# Candidates for a given Debye temperature among crystals that contain calcium

The question addressed is which of 13 crystals that contain calcium has a Debye temperature of 267.72 K, within 10.00 K. The Debye temperature is calculated one candidate at a time with SevenNet-0 in SevenNet. For each candidate, the mean nearest-neighbour distance has been determined in earlier calculations. These values are collected in the table below.

| candidate | mean nearest-neighbour distance (Å) |
|---|---|
| CaAl2SnO6 (R-3) | 1.96 |
| CaAgAs (P-62m) | 2.86 |
| CaMg2CdTe4 (Cm) | 2.85 |
| Ca3MgO4 (P4/mmm) | 2.26 |
| CaPd (CsCl type) | 3.06 |
| CaZn5O6 (R3) | 2.02 |
| Ca8Bi3SbO2 (Amm2) | 2.72 |
| Ca2LaSiP (P4mm) | 2.89 |
| BaCaScNbO6 (R3) | 2.14 |
| Ba3SrCa2O6 (P-62m) | 2.58 |
| CaNi4Si2Pb (P-6m2) | 2.48 |
| Ca2SbF (P4/mmm) | 2.65 |
| CaHf2PbO6 (P4/mmm) | 2.22 |

Among crystals that contain calcium, a larger mean nearest-neighbour distance has mostly been found together with a lower Debye temperature in earlier results. The choice of the next candidate is guided by this. A first calculation was made for Ca3MgO4, giving 644.63 K. Since the result was too high, CaPd was chosen next for its larger mean nearest-neighbour distance of 3.06 Å. A value of 217.62 K was obtained. A straight line through the last two results puts the target at a mean nearest-neighbour distance of about 2.97 Å. Of the remaining candidates, Ca2LaSiP comes nearest (2.89 Å), and it gave 176.23 K. Contrary to the rule of thumb, Ca2LaSiP gave a value further from the target, which shows that the mean nearest-neighbour distance does not decide the matter alone. The search was then continued. To bring the result up, a candidate with a smaller mean nearest-neighbour distance is needed. The next calculation is for Ca8Bi3SbO2, with a mean nearest-neighbour distance of 2.72 Å, and gives 229.86 K. From a straight line through the last two points, the target is expected at a mean nearest-neighbour distance of about 2.60 Å. The run was made for Ba3SrCa2O6, whose mean nearest-neighbour distance of 2.58 Å is closest, giving 303.80 K. The linear estimate based on the last two results is a mean nearest-neighbour distance of about 2.65 Å. Since Ca2SbF, with 2.65 Å, comes nearest among the remaining candidates, it was chosen, and 264.97 K was found. The result matches the target, 267.72 K, and this crystal is accepted. The search is completed after six runs.